### A target minimum direct gap among crystals that contain selenium

Among 15 crystals that contain selenium, which has a minimum direct gap of 1.092 eV? We accept a deviation of 0.060 eV. The minimum direct gap comes from PBEsol calculations in FLEUR MaX-R8.1, one candidate at a time. Before these calculations, each structure was relaxed with PBE.

The mean atomic mass is already known for each candidate.

| candidate | mean atomic mass (u) |
|---|---|
| MgZn3Se4 (Pmm2) | 67.0 |
| CdPbTeSe (P3m1) | 131.5 |
| PbSe (rock salt) | 143.1 |
| Na3BiSe3 (P2_13) | 73.6 |
| Zn2SeS (R3m) | 60.4 |
| Zn3CdSe2S2 (P3m1) | 66.3 |
| MgPbSeS (R3m) | 85.6 |
| FeSe2 (Pnnm) | 71.3 |
| Zn2BeSeS2 (P3m1) | 47.1 |
| MgZn3Se2S2 (P3m1) | 55.3 |
| Zn2Cd2SeS3 (P3m1) | 66.3 |
| TlBiSe2 (R-3m) | 142.8 |
| ZnCd2SeS2 (Imm2) | 72.2 |
| Pb4Te2SeS (Pmm2) | 149.4 |
| Zn3SeS2 (P3m1) | 56.5 |

Among crystals that contain selenium, those with a higher mean atomic mass mostly have a smaller minimum direct gap, according to earlier results. The search follows this.

Starting with MgZn3Se2S2, we obtain 1.481 eV. Since the value is too high, the next candidate has a higher mean atomic mass. That is MgPbSeS, with 85.6 u. Its result is 1.045 eV. This is the crystal we looked for.